Minimum direct gap among crystals that contain bismuth

The search looks among 14 crystals that contain bismuth for one with a minimum direct gap of 1.92 eV ± 0.06 eV. Candidates are calculated one by one with r2SCAN+D4 in the unnamed code.

The candidates and their formation energies, as obtained in earlier calculations, are as follows.

| candidate | structure | formation energy (eV/atom) |
|---|---|---|
| AgBiPI | R3m | −0.1387 |
| Bi2SBr2O | P-4m2 | −0.8515 |
| Bi4SeS5 | Pm | −0.4788 |
| BiSbSe3 | R3m | −0.3482 |
| LiBiO2 | P4mm | −1.5588 |
| LaBiTeO2 | I4mm | −2.1555 |
| BiSbSe3 | Pnma | −0.3567 |
| Bi3SbTe3Se3 | R3m | −0.3153 |
| Bi2SI2O | P-4m2 | −0.7240 |
| AgBiAsI | R3m | −0.1987 |
| BiSbTe3 | R3m | −0.1977 |
| Al4BiSbAs2 | R3m | −0.2984 |
| Bi2SCl2O | P-4m2 | −0.9299 |
| AgBiSbI | R3m | −0.2003 |

Among crystals that contain bismuth, a higher formation energy has mostly gone with a smaller minimum direct gap in earlier results, and the search uses this as a guide.

We start with AgBiAsI: 1.25 eV. To bring the value up, Bi2SBr2O is chosen for its lower formation energy of −0.8515 eV/atom. It yields 2.00 eV. The last two results, on a straight line, place the target near a formation energy of −0.7819 eV/atom. We take Bi2SI2O, the closest of the rest at −0.7240 eV/atom, and obtain 1.88 eV. The search therefore ends: this is the crystal sought.